Search for the pressure that brings the Fermi velocity of AgAuSb2 (Cmmm) to 12.832 ×10⁵ m/s, within 0.009 ×10⁵ m/s, using r2SCAN+D3(BJ) calculations in VASP. Geometries: taken from a prior relaxation with LDA. Possible settings for the runs: 0, 1.5, 3 and 4.5 GPa only.

The first calculation, at 4.5 GPa, comes out at 13.000 ×10⁵ m/s. An end setting was used first and its value is too high. Only one side is left to search, and 3 GPa comes next, with 12.982 ×10⁵ m/s. The change was in the right direction but too small. Continued to 1.5 GPa, which gives 12.912 ×10⁵ m/s. From a linear estimate the target lies at about -0.2 GPa. The run at 0 GPa, as near as is available, gives 12.828 ×10⁵ m/s. Inside the tolerance, so search finished. Total: four runs.

Summary of the runs above, earliest first.

```
pressure (GPa)  mean Fermi velocity (×10⁵ m/s)
4.5                                     13.000
3                                       12.982
1.5                                     12.912
0                                       12.828
```